Among 9 crystals of two elements, a crystal is sought whose minimum direct gap lies within 0.20 eV of 2.32 eV. The minimum direct gap is obtained candidate by candidate from mTASK calculations in VASP 6.6.1. The geometries were not relaxed in the present calculations. They had been relaxed earlier with r2SCAN+D3(BJ). For all candidates the mean atomic mass is available in advance. The values are as follows.

```
candidate          mean atomic mass (u)
SiF4 (C2/c)                       20.82
GeF4 (C2/c)                       29.72
BS (P-3m1)                        21.44
BTe (P-3m1)                       69.20
BS (R-3m)                         21.44
BSe (R-3m)                        44.89
HfSe2 (CdI2 type)                112.14
BSe (P-3m1)                       44.89
Se2C (Pnma)                       56.65
```

Within crystals of two elements, earlier results suggest that the minimum direct gap is mostly smaller where the mean atomic mass is higher. The candidates are chosen with this in mind.

The first candidate is Se2C, whose minimum direct gap comes out as 3.29 eV.

Since the value exceeds the target, the next candidate was chosen with a higher mean atomic mass. This is BTe, at 69.20 u, and the result was 3.35 eV.

For BTe, the rule of thumb did not hold: the result moved away from the target. Evidently more than the mean atomic mass is involved, and the search proceeds. Since the value exceeds the target, the next candidate was chosen with a higher mean atomic mass. This is HfSe2, at 112.14 u, and the result was 2.42 eV.

As this agrees with the target of 2.32 eV, the crystal in question is the one sought, found after three runs.